# Selection by mean nearest-neighbour distance among crystals that contain indium

Among 9 crystals that contain indium, one with a mean nearest-neighbour distance of 2.54 Å, within 0.02 Å, is sought. The mean nearest-neighbour distance is calculated for one candidate at a time at the SCAN level with VASP 6.6.1.

Known values of the mean atomic mass are given for all candidates in the following table.

```json
[
  {"candidate": "GaInSbP", "structure": "P3m1", "mean atomic mass (u)": 84.3},
  {"candidate": "AlInBi2", "structure": "P-4m2", "mean atomic mass (u)": 139.9},
  {"candidate": "Ga5InAs3P3", "structure": "Cm", "mean atomic mass (u)": 65.1},
  {"candidate": "AlInS3", "structure": "Cm", "mean atomic mass (u)": 47.6},
  {"candidate": "GaIn", "structure": "CsCl type", "mean atomic mass (u)": 92.3},
  {"candidate": "GaIn3Sb4", "structure": "P-43m", "mean atomic mass (u)": 112.7},
  {"candidate": "InP", "structure": "P4/mmm", "mean atomic mass (u)": 72.9},
  {"candidate": "GaIn3P4", "structure": "P-43m", "mean atomic mass (u)": 67.3},
  {"candidate": "ScInN2", "structure": "R-3m", "mean atomic mass (u)": 46.9}
]
```

Among crystals that contain indium, a larger mean nearest-neighbour distance has mostly been found together with a higher mean atomic mass in earlier work. The selection is guided accordingly.

1. For ScInN2, chosen as the starting candidate, the mean nearest-neighbour distance is found to be 2.27 Å.
2. The value falls short of the target, so a candidate with a higher mean atomic mass is chosen. For InP (72.9 u), 2.76 Å is obtained.
3. A straight line through the last two results places the target at a mean atomic mass of about 61.2 u. Of the remaining candidates, Ga5InAs3P3 (65.1 u) lies closest and gives 2.40 Å.
4. A linear estimate from the last two results puts the target near a mean atomic mass of 68.1 u. The nearest remaining candidate, GaIn3P4, with 67.3 u, yields 2.45 Å.

The search was concluded without a match. Based on the results obtained and the selection rule applied, the sought crystal is expected to have a mean atomic mass between 67.3 u and 72.9 u, but no untried candidate falls within this interval. The closest result, 2.45 Å, was obtained for GaIn3P4.